### Dependence of the density of Sn2TeSe (R-3m) on pressure

Calculations with PBEsol, performed in VASP 6.6.1, are used to determine the pressure at which Sn2TeSe (R-3m) attains a density of 6.81 g/cm³, within 0.03 g/cm³. Runs are restricted to the settings 0, 1.5, 3 and 6 GPa.

At 0 GPa, the first run yields 6.45 g/cm³. At this stage the result was too low. It is known that pressure raises the density. Accordingly, the search moved to 3 GPa, where the calculated value was 6.80 g/cm³. As this is within the tolerance of the target value, no further runs were made. The search required two runs.